I want to find, among 11 crystals that contain tungsten, one with a formation energy of -1.51 eV/atom, within 0.10 eV/atom. I compute the candidates one after another with LDA in SIESTA 5.4.2.

The table below lists the mean nearest-neighbour distance of each candidate, taken from earlier calculations.

<table>
<tr><th>candidate</th><th>structure</th><th>mean nearest-neighbour distance (Å)</th></tr>
<tr><td>W3MoO12</td><td>R-3</td><td>1.8900</td></tr>
<tr><td>WSiO4</td><td>Pnna</td><td>1.8215</td></tr>
<tr><td>Zr2TiWSi4</td><td>Pm</td><td>2.5052</td></tr>
<tr><td>WMo3Te8</td><td>Imm2</td><td>2.7179</td></tr>
<tr><td>VWSi4</td><td>C2/m</td><td>2.5419</td></tr>
<tr><td>Nb2W3Mo3</td><td>R-3m</td><td>2.7300</td></tr>
<tr><td>WMoO6</td><td>P4/nmm</td><td>1.8171</td></tr>
<tr><td>NiW2</td><td>fluorite</td><td>2.4545</td></tr>
<tr><td>Al3Ga3WO12</td><td>R3</td><td>1.8802</td></tr>
<tr><td>HfTaW2N4</td><td>Cm</td><td>2.1713</td></tr>
<tr><td>WMoTe4</td><td>Pm</td><td>2.7346</td></tr>
</table>

Among crystals that contain tungsten, a larger mean nearest-neighbour distance has mostly gone with a higher formation energy in earlier results. I let this guide my choice.

I begin with Zr2TiWSi4 and obtain a formation energy of -0.70 eV/atom.

Since the result exceeds the target, I choose NiW2, with a smaller mean nearest-neighbour distance of 2.4545 Å. It yields 0.81 eV/atom.

With NiW2, the value moved away from the target. This shows that the mean nearest-neighbour distance is not the only thing that counts. I continue. Since the result exceeds the target, I choose WSiO4, with a smaller mean nearest-neighbour distance of 1.8215 Å. It yields -2.33 eV/atom.

A straight line through the last two results puts the target at a mean nearest-neighbour distance of about 1.9868 Å. Among the remaining candidates, W3MoO12 comes nearest (1.8900 Å). It gives -2.45 eV/atom.

The result for W3MoO12 went against the expected direction, so the mean nearest-neighbour distance is not all that matters. I carry on with the search. Since the result falls short of the target, I choose HfTaW2N4, with a larger mean nearest-neighbour distance of 2.1713 Å. It yields -1.49 eV/atom.

The result is close enough to -1.51 eV/atom, so this crystal is my answer.